The question here is which biaxial strain in the (001) plane brings the refractive index of NbCu3S4 (P-43m) to 2.652, with a tolerance of 0.004. The runs were done with PBEsol in Quantum ESPRESSO 7.5. The set of possible settings is limited to -1.2, 0, +1.2 and +2.4 %.

Our first run is at 0 %. It yields 2.620. We are below the target and cannot yet tell which way to move, so we run at +2.4 %. The result is 2.567.

From the last two runs, a linear estimate places the target at about −1.4 %. At −1.2 %, the nearest available setting, we obtain 2.651. That meets the target: at −1.2 %, the result is 2.651, after three runs in all.

All of the runs mentioned so far are collected below in the order they were made.

```
strain (%)  long-wavelength refractive index
0                                      2.620
2.4                                    2.567
−1.2                                   2.651
```